The transverse speed of sound of crystals that contain cadmium: a targeted screening

This search looks among 14 crystals that contain cadmium for one whose transverse speed of sound is 1.708 km/s within 0.050 km/s, calculating candidates one by one with PBEsol in VASP 6.6.1.

Values of the mean nearest-neighbour distance from earlier calculations are available for all candidates and appear in the table that follows.

| candidate | mean nearest-neighbour distance (Å) |
|---|---|
| TlCd (P4/mmm) | 3.27 |
| Cd3HgTe3S (R3m) | 2.66 |
| KCdP (P4/nmm) | 2.91 |
| CdS (P6_3mc) | 2.53 |
| MgAl4CdS8 (F-43m) | 2.42 |
| Cd3TeSe2 (P-3m1) | 2.85 |
| Mg2ZnCdO4 (P-4m2) | 2.00 |
| CdPd (P4/mmm) | 2.81 |
| Mg3CdO4 (Amm2) | 1.99 |
| Y2CdHg (P4/mmm) | 3.18 |
| Cd2HgSe2S (I-4m2) | 2.59 |
| CdPbS2 (C2/m) | 2.70 |
| Be3CdTe3Se (Pmm2) | 2.38 |
| ZnCd3Te3S (R3m) | 2.55 |

For crystals that contain cadmium, earlier results indicate that the transverse speed of sound is mostly lower where the mean nearest-neighbour distance is larger, and the search made use of this. For the first candidate, Mg2ZnCdO4, the calculation gives 2.698 km/s. Since the result lies above the target, we turn to a crystal with a larger mean nearest-neighbour distance, namely Cd2HgSe2S (2.59 Å), which yields 1.568 km/s. A straight line through the last two results puts the target at a mean nearest-neighbour distance of about 2.52 Å. Of the remaining candidates, CdS comes closest (2.53 Å), and it gives 1.909 km/s. The result is above the target, so ZnCd3Te3S, with a larger mean nearest-neighbour distance of 2.55 Å, is calculated next and gives 1.704 km/s. This is the crystal that was sought, and the search ends here.